Target: a Drude plasma energy of 3.486 eV within 0.200 eV, among 10 crystals that contain oxygen. Each candidate is calculated in turn with PBEsol in VASP. The Fermi velocity of each candidate is known from earlier calculations:

| candidate | structure | mean Fermi velocity (×10⁵ m/s) |
|---|---|---|
| Ge2O | CdI2 type | 9.73 |
| Sn2O | CdI2 type | 9.19 |
| HfTiCO | R3m | 5.44 |
| Ti2O | CdI2 type | 3.69 |
| LiO | P4_2/mmc | 4.42 |
| LiTiO2 | P-3m1 | 4.45 |
| SrLiO2 | P4/mmm | 2.40 |
| SrAgO2 | P4/mmm | 8.24 |
| RbO2 | I4/mmm | 1.08 |
| AlWCO | P3m1 | 3.30 |

In earlier results for crystals that contain oxygen, the Drude plasma energy is mostly higher where the Fermi velocity is higher. Candidates are chosen accordingly. The first candidate is LiTiO2, with a Drude plasma energy of 4.491 eV. The result is too high, so AlWCO follows, with a lower Fermi velocity of 3.30 ×10⁵ m/s. It yields 3.537 eV. This crystal meets the target 3.486 eV within the tolerance and ends the search after two runs.